Finding the biaxial strain in the (0001) plane that gives GeSb4Te7 (P-3m1) a target minimum direct gap

For GeSb4Te7 (P-3m1), we search for the biaxial strain in the (0001) plane that gives a minimum direct gap of 0.235 eV within 0.007 eV, using PBE in GPAW 26.7.0. Before these calculations, we relax all crystal structures with rVV10. For this question, the data set offers runs at -2.4, -1.6, -0.8 and 0 % and nowhere else.

A first run at −1.6 % returns 0.215 eV.

Since the value is too low and one run gives no direction, the next run goes to −2.4 %. It returns 0.251 eV.

No setting meets the target. The results at −2.4 % and −1.6 %, two neighbouring settings, bracket 0.235 eV, but neither lies within the tolerance. The closest is −2.4 %, with 0.251 eV, and a straight line between the two results reaches the target at about −2.04 %.